Adjusting biaxial strain in the (100) plane to obtain a given maximum zone-centre phonon frequency without LO shift for SnO2 (I4_1/amd)

I want to find the biaxial strain in the (100) plane at which SnO2 (I4_1/amd) has a maximum zone-centre phonon frequency without LO shift of 870.4 cm⁻¹, within 8.0 cm⁻¹. For this, I run PBEsol calculations in VASP 6.6.1. The protocol allows runs at -4.5, -3, -1.5 and 0 % and at no other settings.

I begin with a run at 0 % and obtain 724.3 cm⁻¹. The first run, at the extreme end of the available settings, gave a result that was too low, so only the settings on one side of it remain. I continue with -3 %, which gives 821.6 cm⁻¹.

Drawing a straight line through the last two runs puts the target at roughly -4.5 %. I take -4.5 %, the nearest available, and get 874.8 cm⁻¹. With this the target is met, and I close the search after three runs.

The following table records each of the runs above, in the order in which they were made.

| strain (%) | max. phonon at Γ, no LO shift (cm⁻¹) |
|---|---|
| 0 | 724.3 |
| -3 | 821.6 |
| -4.5 | 874.8 |